The transverse strain of CsSnBr3 (cubic perovskite) as a function of strain along [110] under uniaxial stress

Using PBE+D3(BJ) in VASP 6.6.1, I searched for the strain along [110] under uniaxial stress that brings the transverse strain of CsSnBr3 (cubic perovskite) to -0.75 %, within 0.07 %. The settings are limited to -2, -1, +1 and +2 %, so any run has to use one of them.

The first run, at -2 %, gave 0.75 %. At this point the result was too high. It is known that a crystal that is stretched in one direction usually shrinks across it, and that told me which side to search on. The next setting was +1 %, with a result of -0.37 %.

The last two runs put the target at about +2.0 % on a straight line. At +2 %, the nearest available setting, I got -0.72 %. Since this lies within the tolerance, no further runs were needed. The search took three runs in total.